## Finding the biaxial strain in the (001) plane that gives LaScO3 (Pnma) a chosen strain normal to the plane

Our task is to find the biaxial strain in the (001) plane for which the strain normal to the plane of LaScO3 (Pnma) comes to 0.9 %, allowing a deviation of 0.2 %. The calculations are done with PBE in Quantum ESPRESSO. The calculations can only be run at the following settings: -2.4, -1.2, +1.2 and +2.4 %.

A first run at -2.4 % returns 1.9 %. The result so far is too high. Since a crystal that is stretched in a plane usually gets thinner across it, the next setting should lie on the side that corrects this, so we ran +1.2 %, which gave -1.0 %. Assuming the result changes linearly through the last two runs, the target lies at about -1.2 %. Using the nearest possible setting, -1.2 %, we obtain 1.0 %. This meets the target within the tolerance, and the search stops here. All together, three runs were made.

All runs mentioned so far appear below, listed in the order they were made.

```
strain (%)  normal strain (%)
-2.4                      1.9
1.2                      -1.0
-1.2                      1.0
```